The question here is which of 12 crystals that contain lutetium has a band gap of 3.5 eV, to within 0.2 eV. I calculated the band gap of the candidates one after another with PBEsol, using CP2K. The formation energy of every candidate is known from earlier calculations and is given in the following table.

\begin{tabular}{lrr}
\hline
candidate & structure & formation energy (eV/atom) \\
\hline
LuAlO3 & I4/mcm & -3.289 \\
LuPtSi & Pnma & -1.240 \\
Lu3GeN3O2 & Fmm2 & -1.916 \\
LuNbO4 & I4\_1/amd & -3.076 \\
LuTaO4 & P-4m2 & -3.187 \\
LuPtSb & half-Heusler & -1.147 \\
LaLuSe3 & C2/m & -1.766 \\
LuScO3 & P3m1 & -3.555 \\
Lu4ZrSe4O4 & C2/m & -2.686 \\
LuInPd2 & Heusler & -0.869 \\
LuScTa2O8 & P2 & -3.341 \\
LuV2BiO8 & I-4 & -2.471 \\
\hline
\end{tabular}

Earlier results for crystals that contain lutetium show that those with a higher formation energy mostly have a smaller band gap. I used this trend to guide the choice of candidates. My first calculation was for Lu4ZrSe4O4, giving 0.6 eV. With the result too low, I selected LuScO3, which has a lower formation energy of −3.555 eV/atom. It yielded 3.5 eV. This agrees with 3.5 eV within the tolerance, so no further candidates needed to be examined.